# BaSe (rock salt): finding the biaxial strain in the (001) plane that gives the wanted band gap

We want the band gap of BaSe (rock salt) to be 1.736 eV, give or take 0.004 eV. The setting we change is the biaxial strain in the (001) plane. Each run is a PBEsol calculation in ABINIT 10.8.3. The calculations can be done at -1.5, -0.75, 0, +0.75 and +1.5 %. No other settings are available.

At 0 %, the first run gives 1.771 eV.
That is too high. One run does not tell us which way to go, so we try a second setting, −0.75 %. It gives 1.733 eV.
This is close enough to the target of 1.736 eV, and we stop after two runs.